### Which of the films that contain indium has the wanted electron affinity

Our search covers 13 films that contain indium. The target is an electron affinity of 3.4 eV with a tolerance of 0.1 eV. Each step is one calculation with r2SCAN+D3(BJ) in VASP. The crystal structures were relaxed beforehand with r2SCAN, a different method from the one used for these values. For every candidate, the band gap is already known from earlier calculations. Here they are.

```
candidate           crystal structure    film  band gap (eV)
Al3GaIn2As3P3(010)                 Cm  18.2 Å            1.5
Ga3In2As4P(11-20)                 R3m   8.2 Å            1.4
In2SbAs(11-20)                    R3m   8.9 Å            1.0
InAs(110)                 zinc blende   4.3 Å            1.9
AlIn2P3(010)                       Cc   7.0 Å            1.9
GaIn2SbAs2(010)                  Imm2   6.4 Å            0.5
GaInSbP(11-20)                   P3m1   8.4 Å            1.2
AlIn2Sb2As(010)                  Imm2  19.8 Å            0.7
AlInSbP(11-20)                    R3m   6.4 Å            0.7
AlInP2(100)                     P-4m2  18.0 Å            1.4
Al2InSb3(100)                    Imm2   8.9 Å            1.1
LuInO3(0001)                      R-3   9.8 Å            2.6
Ga2InSbAs2(11-20)                P3m1   6.4 Å            0.6
```

Earlier results for films that contain indium show that those with a larger band gap mostly have a smaller electron affinity. We use this to guide the choice. The search opens with Ga2InSbAs2(11-20), whose electron affinity turns out to be 4.6 eV. We are above the target, so the next crystal should have a larger band gap. Ga3In2As4P(11-20) fits, with 1.4 eV, and gives 3.8 eV. That is too high, so next we pick a crystal with a larger band gap: InAs(110), at 1.9 eV. It gives 3.5 eV. This crystal meets the target of 3.4 eV. The search took three runs.